Which pressure gives W3MoO12 (P4mm) a density of 6.38 g/cm³, to within 0.02 g/cm³? We find out by calculating with PBEsol in VASP 6.6.1. The settings we can actually compute are 0, 4, 8, 12 and 16 GPa, and that is the full list.

At 0 GPa, our first calculation gives 6.25 g/cm³. Right now we are too low. Here the physics helps: pressure raises the density. That points us to 4 GPa, which gives 6.39 g/cm³.

That falls inside the tolerance around the target, and we are done after two runs. We can interpolate between the runs to find where exactly 6.38 g/cm³ falls: at about 3.71 GPa.